## Finding the biaxial strain in the (0001) plane that gives MgSc7 (P-6m2) a wanted strain normal to the plane

Using LDA in VASP 6.6.1, the strain normal to the plane of MgSc7 (P-6m2) is calculated at several values of the biaxial strain in the (0001) plane until it comes to 1.8 %, within 0.2 %. The available settings are -2.4, -1.2, +1.2 and +2.4 %. Runs at other values are not possible.

We start at +2.4 % and obtain -1.3 %. So far the result is too low. From physics we know that a crystal that is stretched in a plane usually gets thinner across it. Following that, the next run is at +1.2 %, which gives -0.7 %.

The linear estimate from the last two runs is about -3.8 %. The nearest setting that can be used is -2.4 %. It gives 1.8 %. With this, the target 1.8 % is met within the tolerance. The search is complete.